The question is at which thickness of a film with (11-20) faces the surface energy of TaW2C3 (P-6m2) reaches 3.746 J/m², within 0.002 J/m². We answer it with PBEsol calculations in Quantum ESPRESSO. Each run must use one of the settings 4.4, 5.9, 7.3 and 8.8 Å. Other settings are not available.

We begin with 7.3 Å, which yields 3.740 J/m². That is too low. With one run we cannot tell which way to go, so a second run is made at 5.9 Å. It gives 3.746 J/m². At 5.9 Å, with 3.746 J/m², the target of 3.746 J/m² is met after two runs.